## Picking a crystal with a set density from crystals that contain aluminium

Here the task is to pick, out of 16 crystals that contain aluminium, one whose density is 2.1 g/cm³, within 0.2 g/cm³. Each candidate is run separately with r2SCAN+rVV10 in the unnamed plane-wave code. Below is the mean atomic mass of each candidate, which is known in advance.

| candidate | structure | mean atomic mass (u) |
|---|---|---|
| Nb2Al3Cu | P6_3/mmc | 55 |
| AlGaAg2S4 | Aem2 | 55 |
| LiAlS2 | I-42d | 25 |
| AlIn3O6 | R3 | 47 |
| Al3NiAg | P3m1 | 50 |
| Al3GaP2N2 | P3m1 | 30 |
| AlCu2BS4 | I-4 | 37 |
| Al3NiRh2 | P4/mmm | 58 |
| AlMo | R-3m | 61 |
| NbAlO4 | Pbcn | 31 |
| MgAl2Se4 | R-3m | 56 |
| ScAlGa2O6 | P1 | 31 |
| Al3B5P2N6 | P3m1 | 18 |
| AlWO4 | C2/m | 46 |
| Sc5AlN6 | P-6m2 | 28 |
| AlBSeC | P3m1 | 32 |

To pick the next candidate, it helps that earlier results for crystals that contain aluminium show the density mostly rising with the mean atomic mass: a higher mean atomic mass tends to mean a higher density. I began with ScAlGa2O6 and got a density of 4.8 g/cm³. With the last result too high, Al3B5P2N6 follows (mean atomic mass 18 u, which is lower), and it gives 2.2 g/cm³. This crystal matches 2.1 g/cm³ within tolerance, which ends the search.